Tuning the minimum direct gap of SrS (rock salt) by pressure

The question is at which pressure the minimum direct gap of SrS (rock salt) reaches 2.66 eV, within 0.01 eV. We answer it with LDA calculations in FLEUR. Keep in mind that the geometries come from an earlier relaxation with r2SCAN. Keep in mind that the calculations are available at 0, 1.5, 3 and 4.5 GPa and at no other settings.

The first run, at 0 GPa, gives 2.77 eV. Starting from an extreme setting, the first result was too high. Settings on that side are exhausted by definition, so we move inward to 3 GPa. The result there is 2.66 eV. With 2.66 eV at 3 GPa, the value is close enough to 2.66 eV, and the search ends.